# A target minimum direct gap among crystals that contain hydrogen

We search 11 crystals that contain hydrogen for a minimum direct gap of 7.3 eV, within 0.2 eV. Candidates are calculated one by one with PBE0@PBE in GPAW 26.7.0. The geometries come from an earlier relaxation with PBE. The mean atomic mass of every candidate is known in advance. It is listed below.

```json
[
  {"candidate": "NaHClF (R3m)", "mean atomic mass (u)": 19.6},
  {"candidate": "Na2SbH2Cl (Pm)", "mean atomic mass (u)": 34.2},
  {"candidate": "AlHO2 (Pmn2_1)", "mean atomic mass (u)": 15.0},
  {"candidate": "GaHO2 (Pmn2_1)", "mean atomic mass (u)": 25.7},
  {"candidate": "CdHClO (P6_3mc)", "mean atomic mass (u)": 41.2},
  {"candidate": "Li2HIO (Pnma)", "mean atomic mass (u)": 31.6},
  {"candidate": "LiHF2 (R-3m)", "mean atomic mass (u)": 11.5},
  {"candidate": "KTa2HO6 (R3)", "mean atomic mass (u)": 49.8},
  {"candidate": "InHO2 (Pmn2_1)", "mean atomic mass (u)": 37.0},
  {"candidate": "NaH (rock salt)", "mean atomic mass (u)": 12.0},
  {"candidate": "CaHI (P6_3/mmc)", "mean atomic mass (u)": 56.0}
]
```

In crystals that contain hydrogen, a higher mean atomic mass tends to come with a smaller minimum direct gap. Earlier results show this, and it steers the next pick.

Starting with LiHF2, we obtain 11.1 eV.

The value is too high. Next comes InHO2, whose mean atomic mass is higher, at 37.0 u. It gives 4.0 eV.

A linear estimate from the last two points gives a mean atomic mass of about 25.1 u. Of those left, GaHO2 comes nearest, with 25.7 u. It gives 5.4 eV.

The result falls short of the target, so a lower mean atomic mass is needed. NaH has 12.0 u and gives 6.5 eV.

No crystal was found. Judging by the results and the search rule, the wanted mean atomic mass lies between 11.5 u and 12.0 u. Every untried candidate falls outside this window. The nearest value came from NaH, with 6.5 eV.